For ScTaCl8 (P2), I searched for the biaxial strain in the (001) plane that gives a density of 3.229 g/cm³ within 0.010 g/cm³, using calculations with PET-OMat-S+D3(BJ) in UPET. I could only run the calculations at -1, 0, +1 and +2 %.

I started at 0 % and got 3.199 g/cm³. Because stretching a crystal usually lowers its density, and my value was too low, I tried -1 % next and obtained 3.251 g/cm³. So the search ended here. The settings -1 % and 0 % are next to each other, and their results bracket 3.229 g/cm³ without either being close enough. I report -1 % as the closest, with 3.251 g/cm³. Drawing a straight line between the two results, I estimate that the target would be reached at about -0.6 %.